At which share of Te replaced by Se does the volume per atom of MgZnTe2 (P3m1) reach 24.4 Å³, within 0.3 Å³? Calculations with PET-OMat-S+D3(BJ) in UPET 0.3.1 answer this. We can run the calculation at 0, 16.7, 66.7, 83.3 and 100 % only.

The calculation at 66.7 % comes first. It gives 26.2 Å³. Too high. One point cannot show the direction. We try 0 % and get 30.6 Å³. Draw a straight line through the last two results. It meets the target near 94 %. So the next run is at 100 %, which gives 24.3 Å³. That is close enough. The search took three runs.

For reference, the table below shows each run in turn.

| share replaced (%) | volume per atom (Å³) |
|---|---|
| 66.7 | 26.2 |
| 0 | 30.6 |
| 100 | 24.3 |